# Reaching a target lattice parameter c in NbWSe2S2 (P-6m2) by adjusting the pressure

This section asks what pressure brings the lattice parameter c of NbWSe2S2 (P-6m2) to 12.13 Å. A tolerance of 0.01 Å applies, and the calculations use PBE+D3(BJ) in GPAW. Calculations are available only at 0, 0.5, 1, 1.5 and 2 GPa.

A first run at 0 GPa gives 12.39 Å. So far the value is too high. The relevant fact is that pressure usually shortens the lattice parameters. Accordingly, 0.5 GPa is tried next. Its result is 12.31 Å. The last two runs define a straight line that meets the target at roughly 1.62 GPa. The setting 1.5 GPa lies closest to this. It gives 12.18 Å. A linear estimate based on the two most recent runs gives about 1.88 GPa. The nearest setting available is 2 GPa, and the result there is 12.13 Å. This lies within the tolerance of the target, and the search ends.